### Which pressure brings Na2S (P6_3/mmc) to the wanted mean nearest-neighbour distance

I searched for the pressure at which the mean nearest-neighbour distance of Na2S (P6_3/mmc) is 2.819 Å, give or take 0.008 Å, using PBE in VASP. Runs are possible at 0, 2, 4 and 8 GPa and at no setting in between.

The run at 0 GPa came first, with 2.845 Å.
With the current value too high, and given that pressure usually brings the atoms closer together, the sensible next step was 2 GPa. It produced 2.804 Å.
Neither of the adjacent settings 0 GPa and 2 GPa gets within the tolerance, although 2.819 Å lies between what they give. The best of them is 2 GPa, with 2.804 Å. By linear interpolation the target would be reached at about 1.3 GPa, which is not one of the available settings.